Our goal here is a volume per atom of 21.186 Å³ for Si9Ge (R3m), within 0.090 Å³. We vary the biaxial strain in the (0001) plane and calculate each setting with Tersoff in LAMMPS. The settings we can actually compute are -3, -1.5, 0, +1.5 and +3 %, and that is the full list.

We begin with 0 %, which gives 20.275 Å³. Right now we are too low. Here the physics helps: stretching a crystal usually gives it more volume. That points us to +3 %, which gives 21.198 Å³. This one lands close enough to 21.186 Å³, inside the tolerance, and the search ends.